**Finding the pressure that gives Mg2C3 (Pnnm) the wanted extinction coefficient at 193 nm**

Which pressure gives Mg2C3 (Pnnm) an extinction coefficient at 193 nm of 1.01, within 0.01? Calculations with r2SCAN+rVV10 in VASP settle this. Only 0, 3, 6 and 12 GPa are available as settings for the runs.

Starting at 0 GPa, we obtain 0.88. We begin at the edge of the range and get a value that is too low. This leaves one direction open, so we continue with 3 GPa and obtain 0.94.

A straight line through the last two runs reaches the target at about 6.5 GPa. The nearest available setting is 6 GPa, which gives 0.95. The direction is right but the step falls short. A run at 12 GPa gives 1.01. The result falls within the tolerance, and we stop after four runs.